Question: which of these 9 crystals that contain magnesium reaches a formation energy of -2.21 eV/atom, within 0.07 eV/atom? I answer it by calculating candidates one by one with r2SCAN in VASP.

For every candidate the mean atomic mass is known beforehand:

| candidate | mean atomic mass (u) |
|---|---|
| Mg2ZnCdSe2S2 (C2/m) | 56 |
| Mg2ScCuS4 (I-42m) | 36 |
| MgVAsO6 (Cm) | 27 |
| MgAu (NiAs type) | 111 |
| Mg3Pb5SeS7 (R3m) | 88 |
| MgZn3W4N8 (C2/m) | 67 |
| Mg5ZnO6 (C2/m) | 24 |
| Mg7Pd3 (Im-3m) | 49 |
| Mg2SnS3 (P-3m1) | 44 |

Earlier results for crystals that contain magnesium show that those with a higher mean atomic mass mostly have a higher formation energy. I use this to choose the next candidate. I begin with Mg7Pd3 and get a formation energy of -0.41 eV/atom. The result is above the target. Next I try Mg5ZnO6, whose mean atomic mass is lower (24 u), and obtain -2.79 eV/atom. A linear estimate from the last two results gives a mean atomic mass of about 30 u. The closest remaining candidate is MgVAsO6 (27 u), which yields -2.18 eV/atom. That matches the target of -2.21 eV/atom within the tolerance, so I stop here.